Matching a target formation energy among crystals that contain zirconium

Among 13 crystals that contain zirconium, one with a formation energy of -1.6394 eV/atom, within 0.0500 eV/atom, was sought. Candidates were calculated one after another with r2SCAN+SOC, using the unnamed plane-wave code. The following table lists the volume per atom of every candidate, as obtained in earlier calculations.

```
candidate     structure  volume per atom (Å³)
ZrZn2       cubic Laves                  16.5
ZrPt8            I4/mmm                  15.7
ZrHfTa2Si2         Fmm2                  17.2
ZrHfNbN3           P3m1                  11.4
Zr3C2             P-3m1                  15.7
ZrGeN2            P-6m2                  12.8
Zr3TaC4            Cmmm                  12.5
Zr2Nb4C3          P-3m1                  15.0
Zr2CN              Pmmn                  12.6
ZrN           rock salt                  12.1
ZrW2MoN2           Amm2                  13.2
ZrHfTaN3           P3m1                  11.4
Zr2TeSe            Amm2                  22.1
```

Among crystals that contain zirconium, a larger volume per atom had mostly gone with a higher formation energy in earlier results. The choice was guided by this.

Zr3C2 was calculated first. Its formation energy was -0.8975 eV/atom.

Too high. The search moved to a smaller volume per atom and chose ZrHfNbN3, at 11.4 Å³, which gave -1.6467 eV/atom.

The target was reached by ZrHfNbN3, at -1.6467 eV/atom.